We are looking among 15 crystals that contain aluminium for one with a shear modulus of 67.5 GPa, give or take 3.0 GPa. Each candidate is calculated separately with SevenNet-0+D3(BJ) in SevenNet.

Earlier calculations provide the formation energy for every candidate, listed in the following table.

| candidate | formation energy (eV/atom) |
|---|---|
| AlGaIn2O6 (R-3) | -2.0198 |
| Ba2NbAlO6 (Fm-3m) | -3.0105 |
| AlGaIn2Se6 (P-6m2) | -0.5133 |
| Sc3Al2N5 (C2/m) | -1.7532 |
| AlAuSe2 (Pmn2_1) | -0.4781 |
| AlInCu2O4 (C2/m) | -1.5953 |
| AlGa4InAs6 (Cm) | -0.3057 |
| YAlO3 (Imma) | -3.4374 |
| Ba2TaAlO6 (P4/mmm) | -3.0834 |
| ScAlIn2O6 (C2/m) | -2.4304 |
| GaAlN2 (P3m1) | -1.0833 |
| NbAlPb2O6 (Pmm2) | -2.1770 |
| Al3GaB2P6 (Pm) | -0.3164 |
| MgAlInO4 (Imma) | -2.4683 |
| Al4SnPbO8 (Pm) | -2.5620 |

We can use what is known for crystals that contain aluminium. In earlier results, those with a higher formation energy mostly had a lower shear modulus, so that is how we pick.

The first candidate is AlInCu2O4, and its shear modulus comes out as 45.6 GPa.

Below the target, so a lower formation energy is next: NbAlPb2O6 with -2.1770 eV/atom. Result: 67.1 GPa.

That is close enough to 67.5 GPa. This crystal is the answer, and the search took two runs.